The target is a maximum zone-centre phonon frequency without LO shift of 534.1 cm⁻¹, within 10.0 cm⁻¹. There are 13 crystals of two elements to choose from. Candidates are calculated one by one, using PET-OMat-S+D3(BJ) in UPET 0.3.1.

For each candidate, the volume per atom has already been calculated. The values are collected below.

```
candidate          volume per atom (Å³)
Sc4C3 (R-3m)                       15.7
BaBr2 (Pnma)                       34.1
MoS2 (P6_3/mmc)                    17.5
InS (C2/m)                         22.4
AlSe (P-6m2)                       24.5
MgCl2 (CdI2 type)                  22.0
SiS2 (P3_121)                      20.8
CuCl2 (C2/m)                       21.0
HfO2 (P4_2/nmc)                    11.0
ZrC (zinc blende)                  16.1
P2Se3 (R-3m)                       20.5
As2Se3 (C2/m)                      23.2
CdS (wurtzite)                     25.2
```

Earlier results cover crystals of two elements. In them, the maximum zone-centre phonon frequency without LO shift is mostly lower where the volume per atom is larger. This helps decide which candidate to try.

Start with BaBr2. The calculation gives 132.7 cm⁻¹. The result is below the target. A crystal with a smaller volume per atom is needed. P2Se3 has a volume per atom of 20.5 Å³, and it gives 355.0 cm⁻¹. The value is too low. The next crystal, Sc4C3, has a smaller volume per atom: 15.7 Å³. It gives 600.8 cm⁻¹. Use a straight line through the two latest results. It suggests a volume per atom of about 17.0 Å³. The nearest candidate left is MoS2, at 17.5 Å³. It gives 462.2 cm⁻¹. A linear estimate points to a volume per atom of roughly 16.6 Å³. Of the remaining crystals, ZrC is closest, with 16.1 Å³. The calculation gives 531.9 cm⁻¹. This crystal meets the target of 534.1 cm⁻¹. The search is complete.